## A band gap target and a screen of crystals that contain zinc

To find a crystal among 9 crystals that contain zinc with a band gap of 4.90 eV (within 0.10 eV), I calculated candidates one at a time using vdW-DF2 in SIESTA 5.4.2. For the structures themselves, a prior relaxation with PBE was used. For all candidates, the mean atomic mass is known beforehand:

| candidate | structure | mean atomic mass (u) |
|---|---|---|
| MgZn3Si2Sn2N8 | C2 | 39.13 |
| ZnAs | Pbca | 70.15 |
| HfZn2 | cubic Laves | 103.08 |
| Zn2SiSnN4 | I-4 | 41.70 |
| HfZnIn2O6 | P-6m2 | 56.95 |
| ScZn3Ag4 | Im-3m | 84.07 |
| Zn3P2O8 | C2/c | 29.70 |
| MgZn2 | cubic Laves | 51.69 |
| Ba2ZnB6O12 | R-3 | 28.42 |

Going by earlier results for crystals that contain zinc, those with a higher mean atomic mass mostly have a smaller band gap. This guides which one to try. For MgZn2, the first candidate, the calculation gives 0.00 eV. That is too low, so a crystal with a lower mean atomic mass comes next: Ba2ZnB6O12, whose mean atomic mass is 28.42 u. It gives 4.91 eV. This crystal matches 4.90 eV within tolerance, which ends the search.